# Exercise: setting the lattice parameter c of BaSrTi2Se6 (P4/mmm) by changing the pressure

Using MACE-MPA-0 in MACE, we search for the pressure at which the lattice parameter c of BaSrTi2Se6 (P4/mmm) equals 9.9353 Å within 0.0200 Å. Keep in mind that runs exist for 0, 2, 4 and 8 GPa only.

The calculation at 0 GPa comes out at 10.0453 Å. At this point the result is too high, and pressure usually shortens the lattice parameters. The search therefore continues with 4 GPa, which yields 9.8302 Å. A straight line through the last two runs reaches the target at about 2.0 GPa. The nearest available setting is 2 GPa, which gives 9.9286 Å. The result is within the tolerance, and the search is finished after three runs.